The task is to find the pressure at which ZnTe (wurtzite) has a minimum direct gap of 1.58 eV, allowing a deviation of 0.01 eV. To do so, we perform calculations with LDA in GPAW 26.7.0. In the present case, a calculation can be run at 0, 1.5, 3 and 4.5 GPa only.

A first calculation is made at 0 GPa. The result is 1.38 eV. With the first run at an end of the range and its result too low, the remaining candidates lie on one side. 1.5 GPa is run next and gives 1.51 eV.

A linear estimate from the last two runs places the target near 2.3 GPa. The closest setting we can use is 3 GPa, and there the result is 1.59 eV. The result meets the target of 1.58 eV within the tolerance, and no further runs are needed.